Goal: one of 15 crystals that contain aluminium with a band gap of 0.821 eV, within 0.100 eV. Candidates are calculated singly with r2SCAN in VASP 6.6.1.

For each candidate, the formation energy from earlier calculations is:

| candidate | structure | formation energy (eV/atom) |
|---|---|---|
| Al3Cu2 | P-3m1 | −0.193 |
| Al3Sb2N | P3m1 | −0.079 |
| AlCd7 | P4/mmm | 0.079 |
| CaAlIn | P-4m2 | −0.391 |
| Al2Sn2O7 | C2/m | −2.218 |
| MgTiAl2O6 | P4/mmm | −2.660 |
| AlGaInSb2P | C222_1 | −0.298 |
| MgAl2C2 | P-3m1 | −0.252 |
| Al10CuMo | R-3 | −0.057 |
| AlB4N5 | R3m | −1.166 |
| La2Al4Cu3Ag3 | Amm2 | −0.362 |
| LuAlGa2Se6 | R3 | −0.949 |
| LaAlSi | I4_1md | −0.754 |
| Al4P3N | R3m | −0.714 |
| Al3GaCu4O8 | C2/m | −2.130 |

The choice follows what earlier results show for crystals that contain aluminium, namely that the band gap tends to fall as the formation energy rises.

I start with AlCd7, which gives 0.000 eV. Since this falls short, the next candidate should have a lower formation energy. I choose CaAlIn, at −0.391 eV/atom, and get 0.000 eV. The result is below the target. Next is LuAlGa2Se6, with a lower formation energy of −0.949 eV/atom, which gives 0.773 eV. This is the crystal I was looking for, so the search ends here.